The aim is to find the pressure at which the lattice parameter a of BN (P-6m2) equals 2.508 Å to within 0.001 Å. Calculations were performed with rVV10 in the unnamed plane-wave code. Calculations are available only at 0, 2, 4 and 8 GPa.

The first run, at 0 GPa, gives 2.516 Å. Because pressure usually shortens the lattice parameters and the present value is too high, setting 2 GPa was taken next. It gave 2.512 Å.

From a straight line through the previous two runs, the target is expected at about 4.0 GPa. The next run was therefore made at 4 GPa and gives 2.507 Å. This meets the target within the tolerance, so the search terminates.